Density of SiO2 (P4_12_12) against pressure, aiming for a target value

This search looks for the pressure giving SiO2 (P4_12_12) a density of 2.918 g/cm³, with a tolerance of 0.030 g/cm³. Each run is a PET-OMAD-S calculation in UPET 0.3.1. For reference, the available settings are 0, 1.5, 3 and 6 GPa, and no others.

Starting at 0 GPa, the result is 2.239 g/cm³. Current result too low. Physically, pressure raises the density. That points towards 1.5 GPa, which returns 2.488 g/cm³. Drawing a straight line through the last two points puts the target near 4.1 GPa. We run the nearest available setting, 3 GPa, and get 2.669 g/cm³. By a linear estimate the target sits at about 5.1 GPa, so the next run is at the nearest available setting, 6 GPa. Result: 2.912 g/cm³. This meets the target of 2.918 g/cm³ to within the tolerance, and the search ends.